Which of these 12 palladium vacancies has a defect formation energy of 1.551 eV, within 0.050 eV? Each candidate is calculated in turn, with PBE in Quantum ESPRESSO 7.5.

Earlier calculations give the outward shift of the neighbours of each candidate:

| candidate | crystal structure | defect | mean outward shift of neighbours (Å) |
|---|---|---|---|
| SrPd2Ge2 | I4/mmm | Pd vacancy, cell of 24 atoms | -0.10 |
| BaPdF4 | I4/mcm | Pd vacancy, cell of 23 atoms | -0.26 |
| Pd | P6_3/mmc | Pd vacancy (site 1 of 2), +1% biaxial strain in the (0001) plane, cell of 35 atoms | -0.04 |
| Pd2TeSe3 | P2_1 | Pd vacancy (next to 4 Se), cell of 23 atoms | -0.05 |
| NbPd2MoSi2 | Pmn2_1 | Pd vacancy (site 1 of 2), cell of 23 atoms | -0.14 |
| PdSe2 | Pa-3 | Pd vacancy, cell of 23 atoms | 0.04 |
| NiPdGe | P4/nmm | Pd vacancy, cell of 23 atoms | -0.02 |
| Au2Pd | I4/mmm | Pd vacancy, cell of 26 atoms | -0.04 |
| SrPd2As2 | I4/mmm | Pd vacancy, cell of 24 atoms | -0.04 |
| PdIrGe | P4/nmm | Pd vacancy, cell of 23 atoms | -0.22 |
| LaPd3Se4 | Pm-3n | Pd vacancy, cell of 31 atoms | 0.03 |
| Fe3Pd | Cu3Au type | Pd vacancy, cell of 31 atoms | -0.07 |

Among palladium vacancies, earlier results link the two properties. When the outward shift of the neighbours is larger, the defect formation energy is mostly lower. The choice follows this. The first candidate is the Pd vacancy in SrPd2Ge2. Its defect formation energy comes out at 1.486 eV. The value falls short. The choice moves to a smaller outward shift of the neighbours: the Pd vacancy in NbPd2MoSi2, at -0.14 Å. It gives 1.561 eV. This crystal matches the target 1.551 eV. The search stops after two runs.